Among 8 crystals of four elements, the task is to identify a crystal whose formation energy equals -1.28 eV/atom within 0.05 eV/atom. Each candidate in turn is calculated with r2SCAN in VASP.

The mean atomic mass of every candidate is already known and is listed in the following table.

```
candidate	structure	mean atomic mass (u)
ZnCu2PbS4	I-4	65.99
Hf3Nb3C2N4	C2/m	74.52
KGeAsO	R3m	50.66
Cd2Ge2I3N3	R3	79.28
BaSr2V3O9	P-3m1	40.63
WMoSi3Ge	Amm2	72.78
WMoSi3Ge	Cm	72.78
Y7ScIn4N12	I4/mmm	53.94
```

The choice was guided by a trend seen in earlier results for crystals of four elements, namely that a higher mean atomic mass mostly comes with a higher formation energy. As a starting point, WMoSi3Ge (Cm) is calculated, giving a formation energy of -0.27 eV/atom. As this is above the target, the next candidate is Y7ScIn4N12, whose mean atomic mass of 53.94 u is lower. Its calculation yields -1.31 eV/atom. With this result the search is complete: this crystal is the one that was looked for, and it took two runs to find it.